The density of HgPbTe2 (R-3m) as a function of pressure: locating a target value

Our question concerns HgPbTe2 (R-3m): which pressure yields a density of 9.322 g/cm³ within 0.020 g/cm³? We proceed by running PBEsol calculations in VASP 6.6.1. Calculations are available only at 0, 1, 2 and 3 GPa, so the answer has to be one of these settings.

The first run, at 0 GPa, gives 9.156 g/cm³. 1 GPa is the next choice: the value is too low, and pressure raises the density. It yields 9.332 g/cm³. That is close enough to 9.322 g/cm³, and the search stops after two runs. Interpolation between the calculated points puts the setting for exactly 9.322 g/cm³ at about 0.94 GPa.